A search through crystals that contain zirconium for a wanted volume per atom

In this section I try to find which of 10 crystals that contain zirconium has a volume per atom of 16.77 Å³ to within 0.20 Å³, calculating the volume per atom of one candidate after another with MACE-MPA-0 in MACE 0.3.16.

The following table gives the mean atomic mass of each candidate, which was known before the search.

| candidate | structure | mean atomic mass (u) |
|---|---|---|
| Zr3N | R-3c | 72 |
| ZrMoSi4 | P2 | 50 |
| ZrSi2GeO8 | Imm2 | 29 |
| Zr3NbWMoN6 | Cm | 61 |
| Zr2HfO6 | P-3m1 | 51 |
| ZrTa2NbSi3Ge | Pm | 88 |
| Zr3TiO8 | P-4m2 | 37 |
| Ba2ZrPbO6 | I4/m | 67 |
| Sc2ZrRu3P3 | Amm2 | 64 |
| Zr3Sn3N8 | R3 | 53 |

Among crystals that contain zirconium, previous results suggest that when the mean atomic mass is higher, the volume per atom is mostly larger too, so this relation was used to select candidates.

1. The search begins with Zr3NbWMoN6, for which the calculation gives 11.56 Å³.
2. Because the last result is too low, ZrTa2NbSi3Ge was taken next, as its mean atomic mass of 88 u is higher, and the calculation gives 16.78 Å³.

This is close enough to the target of 16.77 Å³, so this crystal is the one that was sought, found after two runs.